The aim was to find, among 10 crystals with the cubic perovskite structure that contain fluorine, a crystal with a minimum direct gap of 2.2 eV within 0.2 eV. Calculations used PBEsol in the unnamed code, one candidate after another. The candidates and their formation energy, taken from earlier calculations, are given below.

| candidate | formation energy (eV/atom) |
|---|---|
| CsSnF3 | -2.449 |
| ZnTlF3 | -2.075 |
| KZnF3 | -2.557 |
| CsMgF3 | -3.210 |
| RbZnF3 | -2.543 |
| ZnAgF3 | -1.667 |
| CsCaF3 | -3.487 |
| NaMgF3 | -3.190 |
| CsSrF3 | -3.421 |
| CsZnF3 | -2.497 |

We guided the choice by a trend seen in earlier results for crystals with the cubic perovskite structure that contain fluorine. Those with a higher formation energy mostly show a smaller minimum direct gap.

The first candidate is KZnF3. Its minimum direct gap is 5.5 eV.

The result exceeds the target. ZnAgF3, with its higher formation energy of -1.667 eV/atom, gives 2.2 eV.

The result lies within the tolerance. This crystal is the one sought for a target of 2.2 eV, found after two runs.